Tuning the in-plane stress of TaWMo2 (P2/m) by biaxial strain in the (001) plane

I wanted to know at which biaxial strain in the (001) plane the in-plane stress of TaWMo2 (P2/m) reaches −8.56 GPa, within 0.80 GPa. I answered this with calculations using r2SCAN in GPAW. The answer has to come from runs at -2, -1, +1 and +2 %, as I cannot run at any other setting.

At +1 %, the first run gives 4.15 GPa. So far the value is too high. Since more stretching needs more tensile stress, I moved to −2 %, which gives −9.10 GPa.

With this result the search is finished, after two runs in total. Interpolated between the runs, the value of exactly −8.56 GPa lies at about −1.88 %.